Finding a crystal of chosen elastic constant C12 among crystals of space group R3

One candidate at a time, the elastic constant C12 of 10 crystals of space group R3 is calculated with SevenNet-l3i5+D3(BJ) in SevenNet 0.13.0 until one comes to 98.3 GPa within 4.0 GPa. Earlier calculations supply the volume per atom for the candidates, tabulated here.

```
candidate,volume per atom (Å³)
La5AlO9,15.67
LaScFeBiO6,12.89
LaY2AlO6,12.83
TiZn2PbO6,11.41
Mg4Ti2SiGeO12,9.84
ScAl5N6,10.94
YAl3O6,9.69
Mg2TiGeO6,10.10
CdGeCl6,25.11
HfZn2SiO6,10.08
```

For crystals of space group R3, earlier data link a larger volume per atom to a lower elastic constant C12 in most cases, and this steers the selection. A first calculation, for HfZn2SiO6, gives 175.4 GPa. Too high, so the search moves to a larger volume per atom and takes La5AlO9, with 15.67 Å³. The result is 98.7 GPa. This crystal is the one sought, and the search ends.